Which of 12 films with (11-20) faces has an electron affinity of 3.5 eV, to within 0.1 eV? The electron affinity is calculated with vdW-DF2 in SIESTA 5.4.2, one candidate at a time. Crystal structures were relaxed with PBE before these calculations. The band gap of every candidate is already known from earlier calculations. The values are these.

| candidate | crystal structure | film | band gap (eV) |
|---|---|---|---|
| Ga2SbAs(11-20) | P3m1 | 6.3 Å | 0.50 |
| MgSnN2(11-20) | P3m1 | 3.5 Å | 1.27 |
| K2HCl(11-20) | R-3m | 8.6 Å | 3.36 |
| Al5As3P2(11-20) | R3m | 4.0 Å | 2.30 |
| B2PN(11-20) | R3m | 8.7 Å | 0.68 |
| MnCdTe2(11-20) | R3m | 4.6 Å | 0.59 |
| Ga2PN(11-20) | P3m1 | 7.1 Å | 1.01 |
| ZnGeSeC(11-20) | R3m | 7.1 Å | 0.55 |
| Na3ICl2(11-20) | P-3m1 | 8.5 Å | 3.21 |
| LiNbO3(11-20) | R3c | 7.8 Å | 2.96 |
| KCaCO3F(11-20) | P-6m2 | 12.9 Å | 3.88 |
| ZnGeN2(11-20) | R3m | 8.1 Å | 0.38 |

Earlier results for films with (11-20) faces show that those with a larger band gap mostly have a smaller electron affinity. This guides the choice here, though the rule is drawn from films with (11-20) faces only.

The search starts with Ga2SbAs(11-20), whose electron affinity comes out at 4.6 eV. Above the target, so the search moves to a larger band gap. MgSnN2(11-20), with 1.27 eV, gives 4.4 eV. That is too high, so next comes a crystal with a larger band gap: Al5As3P2(11-20), at 2.30 eV. It gives 3.5 eV. The crystal matches the target of 3.5 eV, so no further crystals need checking.